# Target volume per atom among crystals that contain lanthanum

Among 13 crystals that contain lanthanum, one with a volume per atom of 12.219 Å³, within 0.700 Å³, is sought. Candidates are calculated one at a time with WC in SIESTA 5.4.2.

Each candidate's mean atomic mass is known beforehand and listed below.

| candidate | structure | mean atomic mass (u) |
|---|---|---|
| LaTiO3 | cubic perovskite | 47 |
| RbLaS2 | R-3m | 72 |
| LaYN2 | P-1 | 64 |
| Ba2LaTaO6 | C2/m | 69 |
| LaRu2P2 | I4/mmm | 81 |
| Ba2LaVO6 | C2/m | 56 |
| LaTiO3 | R-3c | 47 |
| LaNbPb2O6 | P4/mmm | 74 |
| La3TiO6 | P-62m | 56 |
| NaLaHf2O6 | I-42m | 61 |
| LaY2ScO6 | P3m1 | 46 |
| LaLuO3 | I4/mcm | 72 |
| LaBr3 | P6_3/m | 95 |

Earlier results for crystals that contain lanthanum show that a higher mean atomic mass mostly goes with a larger volume per atom. This guides the choice among the candidates.

First candidate: Ba2LaVO6, giving 14.958 Å³. Too high, hence a lower mean atomic mass. LaTiO3 (cubic perovskite), at 47 u, gives 12.024 Å³. This crystal meets the target 12.219 Å³ within the tolerance and ends the search after two runs.